A search for a target mean nearest-neighbour distance of Mg6Zn2CN (P4/mmm) by adjusting the biaxial strain in the (100) plane

The aim is to find the biaxial strain in the (100) plane at which the mean nearest-neighbour distance of Mg6Zn2CN (P4/mmm) reaches 2.344 Å, within 0.001 Å. Calculations with PBE in the unnamed plane-wave code are used to answer this. At settings other than -1.6, -0.8, 0, +0.8 and +1.6 %, no runs could be done.

The first run, at 0 %, gives 2.339 Å. Up to this point the value was too low. It is known that stretching a crystal usually moves its atoms apart, so the search moved to +1.6 % and obtained 2.347 Å.

The last two runs give a linear estimate of about +1.00 %. The nearest setting to this is +0.8 %, where the result is 2.344 Å. The difference from the target is within the tolerance, and the search was complete after three runs.